Calculations with PBEsol in SIESTA, carried out for one candidate at a time, are used to find which of 11 crystals of four elements has an effective electron mass of 0.426 mₑ within 0.020 mₑ. Values of band gap for the candidates, obtained in earlier calculations, are collected in the table below.

| candidate | band gap (eV) |
|---|---|
| Sr2SeSO6 (Pm) | 3.4 |
| Mg2Zn3Te3Se2 (R3m) | 0.8 |
| Sc2GeSnO7 (Cm) | 3.2 |
| Bi2SeCl2O (P-4m2) | 0.8 |
| SiGeSnO6 (P1) | 2.6 |
| MgCd3Se2S2 (Cmm2) | 1.3 |
| HfSnPb2O6 (P4/mmm) | 2.4 |
| Mg2Cd3SeS4 (R3m) | 1.7 |
| NaCNO (R3m) | 4.4 |
| Al2GaInO6 (R3) | 3.0 |
| KZr2AlO6 (Amm2) | 3.3 |

Among crystals of four elements, a larger band gap has in earlier results mostly gone together with a larger effective electron mass, and the selection follows this relation. The search begins with KZr2AlO6, whose effective electron mass comes out as 0.629 mₑ. As the result exceeds the target, the next candidate has a smaller band gap. This is SiGeSnO6, at 2.6 eV, which gives 0.437 mₑ. This crystal is therefore the one sought, and the search ends.